## Searching crystals of space group P-4m2 for a target Debye temperature

Out of 11 crystals of space group P-4m2, we want one whose Debye temperature comes to 361 K, with a tolerance of 10 K. The Debye temperature is computed with SevenNet-0 in SevenNet, one candidate after another.

The table below lists the mean atomic mass of each candidate, which is already known.

| candidate | mean atomic mass (u) |
|---|---|
| Al2WMo5 | 89.7 |
| In2SbP | 95.6 |
| SiSn3 | 96.1 |
| Al2SbP | 51.7 |
| MgCdO2 | 42.2 |
| CrPt2W5 | 170.2 |
| ZrNbO4 | 41.4 |
| B2AsP | 31.9 |
| Ga2SbP | 73.0 |
| In2AsP | 83.9 |
| LaCeCd3Pb3 | 154.7 |

Among crystals of space group P-4m2, a higher mean atomic mass mostly goes with a lower Debye temperature, according to earlier results. That helps us decide which candidate to try. First we calculate Al2SbP and get 305 K. To bring the result up, we choose B2AsP, whose mean atomic mass of 31.9 u is lower. Its result is 541 K. Fitting a straight line to the last two results gives a mean atomic mass of about 47.0 u. The best match left is MgCdO2 (42.2 u), which comes out at 343 K. A linear estimate from the last two results points to a mean atomic mass of roughly 41.3 u. The closest candidate left is ZrNbO4, at 41.4 u, which gives 410 K. After four runs, the search ends without a match. Going by the results so far and the rule we used to choose candidates, the crystal we want should have a mean atomic mass between 41.4 u and 42.2 u, but none of the untried candidates falls in that range. The closest result was the one for MgCdO2, at 343 K.